At which biaxial strain in its plane does the minimum direct gap of ZrSeS (single layer) come to 1.211 eV, to within 0.004 eV? Calculations with PBEsol in VASP 6.6.1 are used to answer this. Calculations are available only at the following settings: -1.6, -0.8, 0, +0.8 and +1.6 %.

The initial setting is 0 %, and the corresponding result is 1.194 eV. As the result falls short of the target and the direction of change is not yet known, a further run follows at -0.8 %, giving 1.173 eV. From the last two runs, a linear estimate puts the target at about +0.65 %. Of the settings available, +0.8 % lies closest, and there the result is 1.213 eV. The deviation from the target is within the tolerance, and the search stops here.